The target is a Young's modulus of 36.07 GPa, within 3.00 GPa. There are 13 crystals with the Heusler structure that contain lead to choose from. Each is calculated in turn with PBEsol in VASP 6.6.1. We start from known values of the volume per atom. Earlier calculations give them for all candidates, as listed below.

```
candidate,volume per atom (Å³)
Li2TlPb,20.9
Li2InPb,20.1
NaLi2Pb,20.9
Ac2ZnPb,31.7
ZnNi2Pb,14.2
CdCu2Pb,17.7
Li2MgPb,19.0
LuPd2Pb,18.9
LiRuPb2,18.8
FeRu2Pb,15.2
YCu2Pb,18.4
YPd2Pb,19.5
TaNi2Pb,14.9
```

We choose candidates using a trend in earlier results for crystals with the Heusler structure that contain lead. In these, the Young's modulus is mostly lower when the volume per atom is larger.

For YPd2Pb, the first candidate, the calculated Young's modulus is 72.19 GPa.

Since the value is too high, we move to a larger volume per atom. The candidate is Li2TlPb (20.9 Å³), which gives 36.01 GPa.

The value fits the target within the tolerance. The search ends after two runs.